## Screening crystals of three elements for a target minimum direct gap

Task: among 8 crystals of three elements, find one with a minimum direct gap of 0.5 eV, within 0.1 eV. Method: PBE. Program: GPAW 26.7.0. One candidate per run.

Known values of mean nearest-neighbour distance from earlier calculations are given in the table for each candidate.

```json
[
  {"candidate": "RbReO4", "structure": "I4_1/a", "mean nearest-neighbour distance (Å)": 1.950},
  {"candidate": "MgZrN2", "structure": "R-3m", "mean nearest-neighbour distance (Å)": 2.243},
  {"candidate": "GaCuTe2", "structure": "I-42d", "mean nearest-neighbour distance (Å)": 2.615},
  {"candidate": "Zr3TiS8", "structure": "Amm2", "mean nearest-neighbour distance (Å)": 2.513},
  {"candidate": "HfSnO4", "structure": "I4_1md", "mean nearest-neighbour distance (Å)": 2.091},
  {"candidate": "ScCuS2", "structure": "I-42d", "mean nearest-neighbour distance (Å)": 2.374},
  {"candidate": "NbAg3S4", "structure": "P-43m", "mean nearest-neighbour distance (Å)": 2.424},
  {"candidate": "HfNiSi", "structure": "half-Heusler", "mean nearest-neighbour distance (Å)": 2.509}
]
```

Earlier data on crystals of three elements: mean nearest-neighbour distance and minimum direct gap mostly move in opposite directions. So a larger mean nearest-neighbour distance points to a smaller minimum direct gap. This guides the selection.

The search starts with ScCuS2. Result: 1.4 eV.

The last result is too high, so the search moves to a larger mean nearest-neighbour distance. Zr3TiS8 (2.513 Å) gives 0.5 eV.

The result is within the tolerance. This crystal is the answer. The search took two runs.